Calculations with PBEsol in CP2K are run on one candidate at a time to find which of 12 crystals of space group P3m1 has an elastic constant C33 of 197.74 GPa, within 7.00 GPa. The table sets out the volume per atom of every candidate, as known from earlier calculations.

| candidate | volume per atom (Å³) |
|---|---|
| TiSiC2 | 11.5 |
| SrAlSiH | 18.6 |
| SrAlSnH | 22.4 |
| YInN2 | 16.8 |
| In3SbAs2 | 31.1 |
| Hg4Se3S | 28.6 |
| AlWN2 | 11.0 |
| SrAlGeH | 19.4 |
| Pb2SbBr | 38.8 |
| SiGe2 | 22.5 |
| Pb2SbCl | 37.0 |
| ScInO3 | 11.8 |

The choice is guided by earlier results for crystals of space group P3m1: where the volume per atom is larger, the elastic constant C33 is mostly lower.

1. The first candidate is Pb2SbCl, with an elastic constant C33 of 32.52 GPa.
2. Below target. Next is Hg4Se3S, whose volume per atom is smaller, at 28.6 Å³. It returns 83.02 GPa.
3. Too low, so the search moves to a smaller volume per atom and takes SrAlSnH, with 22.4 Å³. The result is 51.43 GPa.
4. SrAlSnH runs against the expected trend and moves away from the target. Other factors besides the volume per atom play a part. The search continues. As the value is below the target, ScInO3 is chosen next for its smaller volume per atom of 11.8 Å³. It yields 174.59 GPa.
5. That is too low. The next candidate has a smaller volume per atom: AlWN2 (11.0 Å³), which gives 570.79 GPa.
6. Above target. Next is TiSiC2, whose volume per atom is larger, at 11.5 Å³. It returns 196.30 GPa.

Target met: TiSiC2 gives 196.30 GPa, after six runs in all.